# Searching crystals of space group P4/mmm for a given volume per atom

The search covers 12 crystals of space group P4/mmm. Goal: a volume per atom of 20.41 Å³, within 0.80 Å³. Each candidate is run separately with PBE in VASP 6.6.1. The mean atomic mass is already known for every candidate:

| candidate | mean atomic mass (u) |
|---|---|
| CoNiPd2 | 82.6 |
| LiCoO2 | 24.5 |
| LaFeSO2 | 51.8 |
| NbGaSn2O6 | 49.6 |
| NbVN2 | 43.0 |
| Tb2Ga8Co | 85.0 |
| GePbB12 | 29.3 |
| SnPb | 163.0 |
| K4Cd2CS2 | 50.8 |
| Mn4CoNi5 | 57.2 |
| HfSnPb2O6 | 80.8 |
| Cs4RbI3Br2 | 115.8 |

The choice rests on earlier results for crystals of space group P4/mmm. There, the volume per atom is mostly larger where the mean atomic mass is higher.

To begin, Mn4CoNi5 was calculated. It gives 12.18 Å³. To bring the value up, the next candidate has a higher mean atomic mass: Tb2Ga8Co (85.0 u). It returns 18.32 Å³. Below target, so Cs4RbI3Br2 is chosen for its higher mean atomic mass of 115.8 u. It yields 46.35 Å³. No match was found. Given the rule that guided the search and the values found so far, the mean atomic mass of the wanted crystal should fall between 85.0 u and 115.8 u. Every untried candidate lies outside that range. The nearest value came from Tb2Ga8Co, at 18.32 Å³.